Finding the pressure at which Ga3InO6 (Cm) reaches a chosen volume per atom

The aim is a volume per atom of 11.706 Å³ for Ga3InO6 (Cm), within 0.030 Å³, by changing the pressure. Each setting was calculated with PBE, using VASP. Since the calculations can only be done at 0, 2.5, 5 and 7.5 GPa, the question really comes down to which of these settings gets closest.

The first run, at 0 GPa, gives 11.919 Å³. The current result is too high, and pressure lowers the volume per atom. Putting those two together, the next setting to try was 5 GPa. It gave 11.521 Å³. If the value changed linearly, the target would be reached near 2.7 GPa. So the next run is at 2.5 GPa, the nearest setting available, giving 11.712 Å³. That is within the tolerance, so the search stops here.